Which biaxial strain in the (001) plane gives the wanted minimum direct gap for Tl2SnCl6 (Fm-3m)

To find the biaxial strain in the (001) plane that gives Tl2SnCl6 (Fm-3m) a minimum direct gap of 4.229 eV (within 0.010 eV), I ran VASP 6.6.1 with PBEsol0 at several settings. The structures were relaxed with r2SCAN before these calculations. Keep in mind that the settings are limited to -3.6, -2.4, -1.2 and 0 %.

I started at 0 %. That gave 4.406 eV.

My first run was at an end of the range. The value came out too high. That leaves settings on one side only, so I moved to −2.4 %. It gives 4.230 eV. This lies within the tolerance of the target. The search took two runs.